The aim is to find the pressure at which MgHgCl4 (P-4m2) has a band gap of 2.000 eV to within 0.007 eV, using PBE+D3(BJ) in Quantum ESPRESSO. We can carry out calculations at 0, 1, 2 and 4 GPa, and at no other settings.

Starting at 0 GPa, we obtain 2.361 eV. Starting from an extreme setting gave a value above the target. That leaves only the settings on one side, and 1 GPa comes next, at 2.068 eV.

Since the last step did not go far enough, we went on to 2 GPa. It gives 2.020 eV. That step went the right way but not far enough, so we moved on to 4 GPa, which gives 2.003 eV. That meets the tolerance, and the search finishes after four runs.